Using CP2K and rev-vdW-DF2, the maximum zone-centre phonon frequency without LO shift of 10 crystals of space group P-4m2 is calculated one candidate at a time until a value of 361.6 cm⁻¹ within 9.0 cm⁻¹ is found.

Earlier calculations give the volume per atom of every candidate, as listed in the following table.

| candidate | volume per atom (Å³) |
|---|---|
| InAlSb2 | 33.1 |
| AlInAs2 | 26.2 |
| Zn2TeSe | 26.4 |
| In2AsP | 27.9 |
| ZrHfO4 | 11.1 |
| SiGe3 | 23.0 |
| Cd2TeSe | 32.8 |
| ZnCdSe2 | 26.4 |
| Al2Ga2SbAs3 | 25.2 |
| Hg2TeSe | 33.8 |

The choice is guided by earlier results for crystals of space group P-4m2, in which a larger volume per atom mostly came with a lower maximum zone-centre phonon frequency without LO shift.

For Cd2TeSe, the first candidate, a maximum zone-centre phonon frequency without LO shift of 163.4 cm⁻¹ is obtained. As the last value lies below the target, Al2Ga2SbAs3, with a smaller volume per atom of 25.2 Å³, follows. It yields 361.0 cm⁻¹. This result is close enough to 361.6 cm⁻¹, and the crystal is taken as the one sought. In total, two runs were made.